Find the pressure at which Mn6NiIrN2 (P4/mmm) has a volume per atom of 9.50 Å³, within 0.01 Å³. The runs use LDA in the unnamed code. Runs are possible only at 0, 2.5, 5 and 10 GPa.

At 5 GPa, the first run gives 9.63 Å³.

The value is too high. We know that pressure lowers the volume per atom, so 10 GPa is the setting to try, and it yields 9.50 Å³. This lies within the tolerance, so the search ends after two runs.